### Identifying a crystal with a prescribed bulk modulus among crystals that contain indium

To find a crystal among 13 crystals that contain indium whose bulk modulus equals 155 GPa within 5 GPa, we calculated the bulk modulus candidate by candidate using SevenNet-l3i5 in SevenNet.

The table below lists the formation energy of each candidate, as known from earlier calculations.

```
candidate,structure,formation energy (eV/atom)
In2SbP,R3m,-0.135
Ti3InO6,R3,-2.521
AlIn3O6,R3,-1.884
LaIn3B4O12,R32,-2.300
In6Sb3AsP2,Pmm2,-0.164
YSc2In2N5,P1,-0.993
InCoAu2,P3m1,0.263
ScInO3,cubic perovskite,-1.805
Sc3InSi4O14,C2,-2.930
Ga4In4As3P5,Cm,-0.303
In7As3P4,R3m,-0.225
Al3GaInAs5,Cm,-0.411
ScInSi2O7,C2,-2.700
```

The choice of candidates was guided by earlier results for crystals that contain indium, in which a higher formation energy mostly goes together with a lower bulk modulus.

The first candidate, In7As3P4, gives a bulk modulus of 53 GPa.

The value falls short of the target, and we therefore selected Ti3InO6, whose formation energy of -2.521 eV/atom is lower. Its calculation gives 117 GPa.

As the value lies below the target, the search continued with Sc3InSi4O14, which has a lower formation energy of -2.930 eV/atom and gives 157 GPa.

The crystal thus meets the target of 155 GPa within the tolerance and is the one the search was aimed at.